# A wanted band gap for MgSn2O3 (P4/nmm): finding the right biaxial strain in the (001) plane

In this example, the biaxial strain in the (001) plane is sought at which the band gap of MgSn2O3 (P4/nmm) reaches 0.997 eV, within 0.010 eV. The question is answered by calculations with LDA in CP2K 2026.2. For the relaxation of the crystal structures, which was done before these calculations, rev-vdW-DF2 had been used. Runs are restricted to a fixed set of settings, namely -2.25, -1.5, -0.75 and 0 %.

The search is started at 0 %, where 1.129 eV is obtained. The first run was made at an end of the range, and the value obtained was too high. Only the settings on one side therefore remain, so -1.5 % is tried next. It gives 0.996 eV. The target is therefore met within the tolerance, and the search ends here after two runs.